Searching crystals of three elements for a crystal with a wanted maximum zone-centre phonon frequency without LO shift

We search 11 crystals of three elements for one with a maximum zone-centre phonon frequency without LO shift of 191.28 cm⁻¹ (to within 20.00 cm⁻¹), calculating candidates one by one with MACE-MPA-0 in MACE 0.3.16. From earlier calculations, the candidates have the following values of volume per atom.

```json
[
  {"candidate": "PdPtS2", "structure": "P-3m1", "volume per atom (Å³)": 16.898},
  {"candidate": "ScRe6Ge6", "structure": "P6/mmm", "volume per atom (Å³)": 15.991},
  {"candidate": "AlCo2W", "structure": "P4/mmm", "volume per atom (Å³)": 12.287},
  {"candidate": "Zn2TeSe", "structure": "P-4m2", "volume per atom (Å³)": 26.748},
  {"candidate": "Hf3WO8", "structure": "Cmmm", "volume per atom (Å³)": 12.712},
  {"candidate": "FeCoPt", "structure": "C2/m", "volume per atom (Å³)": 13.241},
  {"candidate": "Li8IrO6", "structure": "P6_3cm", "volume per atom (Å³)": 10.035},
  {"candidate": "LuNbO4", "structure": "P2_1", "volume per atom (Å³)": 12.005},
  {"candidate": "NaAuCl2", "structure": "P3m1", "volume per atom (Å³)": 28.846},
  {"candidate": "Ca2MgS3", "structure": "Cc", "volume per atom (Å³)": 28.490},
  {"candidate": "FeRu2Si", "structure": "Heusler", "volume per atom (Å³)": 12.956}
]
```

We are guided by a trend from earlier results for crystals of three elements: a larger volume per atom mostly comes with a lower maximum zone-centre phonon frequency without LO shift. The first candidate is FeCoPt, with a maximum zone-centre phonon frequency without LO shift of 222.91 cm⁻¹. The value is above the target. The next candidate should have a larger volume per atom. ScRe6Ge6 has 15.991 Å³, and it gives 273.09 cm⁻¹. For ScRe6Ge6, the value went the wrong way despite its volume per atom, which shows that other factors matter too. The search goes on. To bring the value down, the search moves to a larger volume per atom and takes PdPtS2 (16.898 Å³), which gives 218.79 cm⁻¹. The result is above the target. Next is Zn2TeSe, with a larger volume per atom of 26.748 Å³, giving 178.86 cm⁻¹. This is the crystal we were after, which completes the search.